The aim is to find the pressure at which KCl (rock salt) has a band gap of 8.49 eV, within 0.02 eV. Method: G0W0@LDA in ABINIT. Structures had been relaxed with r2SCAN before these calculations. The available settings are 0, 1, 2, 3 and 4 GPa, and no others can be run.

The search starts at 0 GPa, with a result of 8.12 eV. Starting at the extreme setting left a value that is too low. Every remaining setting lies on one side. The next run uses 2 GPa and gives 8.38 eV.

The last two results, joined by a straight line, hit the target at about 2.8 GPa. A run at 3 GPa, the nearest setting, gives 8.48 eV. The target is met at 3 GPa, with 8.48 eV.